**NbMo2N3 (P-6m2): the biaxial strain in the (10-10) plane required for a prescribed strain normal to the plane**

We sought the biaxial strain in the (10-10) plane at which the strain normal to the plane of NbMo2N3 (P-6m2) reaches 0.85 %, within 0.08 %, using PET-OMat-S calculations in UPET 0.3.1. Runs can be carried out only at -1, -0.5, +0.5 and +1 %, with no intermediate settings.

We began at -0.5 %, which yields 0.42 %. It is known that a crystal that is stretched in a plane usually gets thinner across it. As the value reached so far is too low, the search moves to the side this points to, where -1 % gives 0.87 %.

Since this is within the tolerance, the search is complete after two runs. By interpolating between the calculated points, we estimate that exactly 0.85 % is reached near -0.978 %.